For WMoN2 (P-3m1), we seek the strain along [1-100] under uniaxial stress that brings the volume per atom to 9.82 Å³, allowing a deviation of 0.01 Å³. The values come from UPET calculations with PET-OMAD-S. Calculations are available at -1.5, 0, +1.5 and +3 % and at no other settings.

We begin at 0 %, where the calculation yields 9.88 Å³.

The value so far is too high. Since stretching a crystal usually gives it more volume, the next setting is −1.5 %, which gives 9.82 Å³. That is close enough to the target of 9.82 Å³, so no further run is needed.